A target density of 7.76 g/cm³, with a tolerance of 0.01 g/cm³, is set for Pb3Se2S (P-3m1). The required biaxial strain in the (0001) plane is located by calculations with PET-MAD-S 1.6 in UPET 0.3.1. The available settings are limited to -1.5, -0.75, 0, +0.75 and +1.5 %.

A first run is made at 0 % and gives 7.85 g/cm³.

The value obtained so far is too high. Since stretching a crystal usually lowers its density, +1.5 % was run next, and 7.76 g/cm³ was obtained.

With this, 7.76 g/cm³ is reached within the tolerance, and no further setting is tried.